The question is at which biaxial strain in the (110) plane the mean nearest-neighbour distance of ZnS (zinc blende) reaches 2.3144 Å, within 0.0020 Å. Calculations with PBEsol in SIESTA answer it. Calculations can be performed at -2, -1, 0, +1 and +2 % and at no other setting.

The search starts at +1 %. The result is 2.3224 Å.

The last result was too high. It follows from physics that stretching a crystal usually moves its atoms apart. The search accordingly proceeds to 0 %. The run gives 2.3156 Å.

The tolerance is met. The search concludes with two runs in total.